## Targeting a given minimum direct gap within crystals that contain zinc

Which of 11 crystals that contain zinc reaches a minimum direct gap of 0.999 eV, to within 0.090 eV? Candidates are calculated in turn with PBE in VASP 6.6.1.

For each candidate, the volume per atom is known from earlier calculations and appears in the following table.

\begin{tabular}{lr}
\hline
candidate & volume per atom (Å³) \\
\hline
Zn2CdSe3 (P3m1) & 25.637 \\
ZnBeCdS3 (P3m1) & 20.022 \\
MgZnO2 (Pmmn) & 9.899 \\
Li3Zn2SbO6 (C2/m) & 10.017 \\
ScZn2CuSe4 (I-42m) & 24.257 \\
RbZn2BO3F2 (R32) & 17.864 \\
Zn6TeSe5 (P3m1) & 24.581 \\
SrLaTaZnO6 (F-43m) & 13.158 \\
ZnPtSe2 (C2/m) & 21.638 \\
KZnP (P6\_3/mmc) & 24.962 \\
MgZn3GeO6 (R3m) & 11.645 \\
\hline
\end{tabular}

The choice is guided by earlier results for crystals that contain zinc: in these, a larger volume per atom mostly comes with a smaller minimum direct gap.

1. Calculation starts with Zn2CdSe3, whose minimum direct gap comes out at 0.685 eV.
2. With the result below the target, the search moves to a smaller volume per atom and takes Zn6TeSe5 (24.581 Å³), which gives 0.380 eV.
3. With Zn6TeSe5, the result moved the wrong way, a sign that the volume per atom does not determine everything. The search proceeds nonetheless. A value that is too low calls for a smaller volume per atom, so ZnPtSe2, whose volume per atom is 21.638 Å³, is calculated next, giving 0.971 eV.

With this result the crystal sought is found, and no further candidates are examined.